Using LDA in the unnamed code, we search for the biaxial strain in the (001) plane at which the electronic permittivity of SiO2 (P4_12_12) comes to 2.251, allowing a deviation of 0.005. The geometries rest on PBEsol, with which we relax each crystal before the calculations reported here. The calculations cover only the settings -1.5, -0.75, 0, +0.75 and +1.5 %.

A first calculation at -1.5 % returns 2.317. An extreme setting starts the search, and its result exceeds the target. This leaves candidates on one side only. Among them, 0 % comes next and gives 2.271. Drawing a straight line through the last two results, we expect the target at about +0.65 %. The nearest setting we can use is +0.75 %, which yields 2.248. Here the result reaches the target of 2.251 within the tolerance, and the search ends.